# Choosing the strain along [100] under uniaxial stress that gives TiTa (Cmmm) a target Fermi velocity

The task: find the strain along [100] under uniaxial stress at which TiTa (Cmmm) has a Fermi velocity of 3.547 ×10⁵ m/s, give or take 0.004 ×10⁵ m/s. Each trial is a PBEsol calculation run in GPAW. Only the settings -1.5, 0, +1.5 and +3 % are open to us, so we work with these.

At 0 %, the first calculation gives 3.594 ×10⁵ m/s. Too high so far. To see which way the value moves, we make a second run at −1.5 %, which gives 3.628 ×10⁵ m/s. A linear estimate from the last two runs puts the target at roughly +2.1 %. The nearest setting we can use is +1.5 %, which gives 3.576 ×10⁵ m/s. The last two runs define a straight line that meets the target at around +3.2 %. At +3 %, the closest setting, we get 3.547 ×10⁵ m/s. The result falls within the tolerance, so the search is finished after four runs.

The table below lists every run described above, in the order in which it was made.

```
strain (%)  mean Fermi velocity (×10⁵ m/s)
0                                    3.594
−1.5                                 3.628
1.5                                  3.576
3                                    3.547
```